The target is a density of states near the Fermi level of 0.72 states/eV per atom, within 0.02 states/eV per atom. The candidates are 11 crystals that contain titanium. Each is calculated in turn with PBEsol in VASP 6.6.1.

The table gives the mean nearest-neighbour distance for each candidate. These values come from earlier calculations.

| candidate | mean nearest-neighbour distance (Å) |
|---|---|
| TiTaVSi3 (Imm2) | 2.4636 |
| TiCoNi2Si4 (Pm) | 2.3365 |
| Ti2AlMo (Heusler) | 2.7222 |
| La2TiMoN4 (P-6m2) | 2.2388 |
| Ti3SbO2 (P-3m1) | 2.2502 |
| TiNb2CN2 (Amm2) | 2.1947 |
| Zr2TiC (P6_3/mmc) | 2.4763 |
| Ti4C3 (R3m) | 2.0824 |
| TiAlCuIr (F-43m) | 2.6146 |
| Zr3Ti2N5 (C2/m) | 2.1605 |
| TiTaGe2 (Amm2) | 2.6994 |

Earlier results for crystals that contain titanium show a pattern. Those with a larger mean nearest-neighbour distance mostly have a higher density of states near the Fermi level. This guides the choice.

TiCoNi2Si4 is calculated first. Its density of states near the Fermi level is 0.57 states/eV per atom.

Too low. The next candidate needs a larger mean nearest-neighbour distance. We take Zr2TiC, at 2.4763 Å. The result is 0.63 states/eV per atom.

A straight line through the last two results puts the target at a mean nearest-neighbour distance of about 2.6860 Å. Among those left, TiTaGe2 comes nearest, at 2.6994 Å. It gives 0.48 states/eV per atom.

TiTaGe2 breaks the rule of thumb. Its result moved away from the target. The mean nearest-neighbour distance does not settle the matter alone. We keep searching. With the last value too low, Ti2AlMo is taken next, as its mean nearest-neighbour distance (2.7222 Å) is larger. The calculation yields 0.71 states/eV per atom.

This crystal is the one we were looking for. The search ends.